## Matching a desired minimum optical phonon frequency within crystals of space group Cm

Using UPET at the PET-MAD-S 1.6 level, we calculate the minimum optical phonon frequency of 12 crystals of space group Cm one at a time until a value of 116.0 cm⁻¹, within 4.0 cm⁻¹, is found. The candidates are listed below together with their bulk modulus, as obtained in earlier calculations.

| candidate | bulk modulus (GPa) |
|---|---|
| Al3Ga2AsP4 | 76 |
| TaNbW2As8 | 121 |
| Si4Ge4PbC | 83 |
| Cu4I3Cl | 47 |
| Al2InB3N6 | 204 |
| Cd2HgSeS2 | 54 |
| YGa2N3 | 142 |
| Zn4HgSe2S3 | 64 |
| MgCd2HgSe4 | 47 |
| ScGa5N6 | 177 |
| Hg4TeS3 | 47 |
| Ga2B3N5 | 289 |

Earlier results for crystals of space group Cm indicate that those with a higher bulk modulus mostly also have a higher minimum optical phonon frequency, and this trend guides the choice of candidates.

The search starts with Al2InB3N6, yielding 133.9 cm⁻¹.

The result is above the target, so YGa2N3, with a lower bulk modulus of 142 GPa, is calculated next and gives 89.6 cm⁻¹.

The last two results, joined by a straight line, point to a bulk modulus of about 179 GPa. Among the candidates left, ScGa5N6 is nearest, with 177 GPa, and gives 115.4 cm⁻¹.

This crystal thus satisfies the target, and the search ends after three runs in total.